The question is which biaxial strain in the (0001) plane brings the band gap of Zn3In2S6 (P3m1) to 0.553 eV, with a tolerance of 0.020 eV. It is answered with r2SCAN+D4 calculations in the unnamed code. No runs can be made at settings other than 0, +1.2, +2.4 and +3.6 %.

The initial run is at 0 %. It gives 0.325 eV. Starting from an extreme setting gave a value that is too low. That leaves settings on one side only, and the next run, with +2.4 %, gives 0.559 eV.

The value falls inside the tolerance, which ends the search. An interpolation between the runs puts the exact value of 0.553 eV at about +2.34 %.